Searching crystals of space group P4/mmm for a crystal with a chosen bulk modulus

Among 10 crystals of space group P4/mmm, the search looks for one whose bulk modulus comes to 242 GPa, give or take 9 GPa, calculating candidates one by one with PBE in VASP.

What earlier calculations tell us about the volume per atom of the candidates is summarised in this table.

<table>
<tr><th>candidate</th><th>volume per atom (Å³)</th></tr>
<tr><td>HfNbC2</td><td>11.850</td></tr>
<tr><td>TiCrCN</td><td>9.441</td></tr>
<tr><td>TaCo2Ir</td><td>13.138</td></tr>
<tr><td>NiMo</td><td>13.211</td></tr>
<tr><td>SnPb3Te4</td><td>34.831</td></tr>
<tr><td>Cs2GePbI6</td><td>47.946</td></tr>
<tr><td>SnPbSe2</td><td>28.850</td></tr>
<tr><td>TiGaCu6</td><td>12.996</td></tr>
<tr><td>Ba2TiTaO6</td><td>13.681</td></tr>
<tr><td>LaSnPb2</td><td>29.907</td></tr>
</table>

The choice is guided by a trend seen in earlier results for crystals of space group P4/mmm: those with a larger volume per atom mostly have a lower bulk modulus.

The calculation begins with SnPbSe2 and returns 48 GPa. That is too low, so the next candidate should have a smaller volume per atom: TiCrCN, with 9.441 Å³. It gives 242 GPa. This is within the tolerance of the target value, so this crystal is the answer.